**The density of crystals that contain tellurium and the choice of a candidate**

The aim is to find, among 10 crystals that contain tellurium, one with a density of 8.15 g/cm³ within 0.10 g/cm³. Candidates are calculated one at a time with rev-vdW-DF2 in VASP. The mean atomic mass is already known for each candidate and is listed below.

| candidate | mean atomic mass (u) |
|---|---|
| In2GeSb2Te7 (P3m1) | 119.92 |
| Pb2TeSe (Pmmm) | 155.24 |
| PdTe2 (Pbca) | 120.54 |
| In2GeBi2Te7 (P-3m1) | 134.45 |
| Ga2TeSe (P6_3mc) | 86.50 |
| YInGe2Te5 (P3m1) | 109.67 |
| ZrTaTe2Se2 (P-6m2) | 114.22 |
| Zr2W2Te7Se (Pm) | 126.86 |
| Ga8Te3Se5 (P3m1) | 83.46 |
| Zr4Te5Se3 (Pm) | 103.32 |

The choice is guided by earlier results for crystals that contain tellurium: in these, a higher mean atomic mass mostly accompanies a higher density.

For the first candidate, YInGe2Te5, the density is found to be 6.04 g/cm³. This is too low, so a crystal with a higher mean atomic mass is taken next: Pb2TeSe, whose mean atomic mass is 155.24 u. It gives 8.09 g/cm³. The crystal therefore meets the requirement, and the search stops after two runs.